This workflow looks for the biaxial strain in the (0001) plane that brings the strain normal to the plane of LaCoO3 (R-3c) to -0.467 %, allowing a deviation of 0.090 %, and answers the question with PBEsol calculations in SIESTA. The available settings are -1, -0.5, +0.5 and +1 %, and runs at any other setting are not possible.

Starting at -0.5 %, the workflow obtains 0.441 %. The latest result is too high. The next setting is taken from the side indicated by the fact that a crystal that is stretched in a plane usually gets thinner across it, so the search proceeds to +0.5 %, where the value is -0.446 %. This result lies within the tolerance around the target of -0.467 %, so the search stops here after two runs.